We search for the biaxial strain in the (001) plane that brings the density of Ga2AsP (P-4m2) to 4.93 g/cm³, with a tolerance of 0.01 g/cm³. Each run uses PET-OMAD-S in UPET 0.3.1. The calculations can be set up for the following settings and no others: -3, -2, -1 and 0 %.

A first run at 0 % returns 4.77 g/cm³. It is known that stretching a crystal usually lowers its density. The value so far is too low, so the next run uses −2 %, with a result of 4.87 g/cm³. The last two runs define a line that meets the target near −3.2 %. Running at −3 %, the nearest setting, gives 4.93 g/cm³. The result lies within the tolerance, and the target of 4.93 g/cm³ is met after three runs.